For Si3SnC4 (P-43m), we want a volume per atom of 11.919 Å³ (within 0.020 Å³) and ask which biaxial strain in the (111) plane gives it. Calculations with PBE in GPAW were used to find out. Only the settings -1, -0.5, 0, +0.5 and +1 % were possible for the runs.

The first run, at 0 %, gives 11.819 Å³. Our current value is too low. From physics we expect that stretching a crystal usually gives it more volume. Following that, we chose +1 %, and it gave 12.023 Å³. The linear estimate from the last two runs is about +0.49 %. We used +0.5 %, the nearest available setting, which gives 11.921 Å³. This meets the target of 11.919 Å³ within the tolerance, which ends the search.

Below is a table of all the runs mentioned above, kept in the order in which they were run.

| strain (%) | volume per atom (Å³) |
|---|---|
| 0 | 11.819 |
| 1 | 12.023 |
| 0.5 | 11.921 |